At which biaxial strain in the (0001) plane does the volume per atom of Ti5Sn3 (P6_3/mcm) come to 18.5 Å³, within 0.1 Å³? Runs with PET-OMat-S in UPET 0.3.1 were made to find out. Only the settings -2.4, -1.2, 0, +1.2 and +2.4 % were available for the runs.

The run at +1.2 % came first and gave 19.6 Å³. So far the value had been too high. It is known that stretching a crystal usually gives it more volume. On that basis -1.2 % was chosen next, and it gave 18.9 Å³. A straight line through the last two runs reached the target at about -2.6 %. The nearest setting available, -2.4 %, gave 18.5 Å³. With this the target was reached within the tolerance. The search took three runs in total.